Sought: the pressure that gives SiH9C3Cl (P2_1/m) a volume per atom of 8.7 Å³, within 0.2 Å³. All runs were made with r2SCAN+D3(BJ) in the unnamed code. No settings other than 0, 2, 4 and 8 GPa were considered in the calculations.

First, a run at 0 GPa is performed, giving 10.8 Å³. The next run used 4 GPa, which gave 8.6 Å³. This setting was chosen on the side indicated by physics, since pressure lowers the volume per atom and the preceding value was too high. This value lies within the tolerance, so the search was concluded after two runs. An interpolation between the runs gives about 3.82 GPa for exactly 8.7 Å³.